The question is which pressure gives TiSiO4 (R-3m) a minimum direct gap of 3.301 eV, to within 0.006 eV, and it is answered by PBE calculations in GPAW. Calculations are available only at 0, 2, 4 and 8 GPa, so the answer has to be chosen from among these settings.

We begin at 0 GPa and obtain 3.268 eV. We started at one end of the available settings, and the value there is too low. Only the settings on the opposite side can help, so the next run uses 4 GPa and yields 3.333 eV. A linear estimate based on the last two runs gives about 2.0 GPa. The nearest possible setting, 2 GPa, yields 3.303 eV. The result agrees with 3.301 eV to within the tolerance, and no further runs are needed.